We ask which of 8 crystals that contain sodium has a Fermi velocity of 9.35 ×10⁵ m/s, within 0.30 ×10⁵ m/s, and calculate the Fermi velocity one candidate at a time with PBE+D3(BJ) in VASP. Earlier calculations give the volume per atom of each candidate, as the table lists.

```
candidate         volume per atom (Å³)
NaAlSeO (Pmm2)                   19.12
NaS2 (CdI2 type)                 18.66
NaGaTeSe (R3m)                   27.20
NaCuF2 (P4/mmm)                  11.91
NaSn2 (I4/mmm)                   26.52
NaSn2 (Fmmm)                     26.58
NaZn2 (P6/mmm)                   17.83
NaI3 (I4/mmm)                    37.44
```

Among crystals that contain sodium, a larger volume per atom mostly goes with a higher Fermi velocity, according to earlier results. The search uses this to pick the next candidate.

1. For NaCuF2, the first candidate, we obtain a Fermi velocity of 1.83 ×10⁵ m/s.
2. The value falls short, so we move to NaSn2 (Fmmm), with a larger volume per atom of 26.58 Å³. It returns 9.39 ×10⁵ m/s.

It is the crystal the search is after, so no further candidate is checked.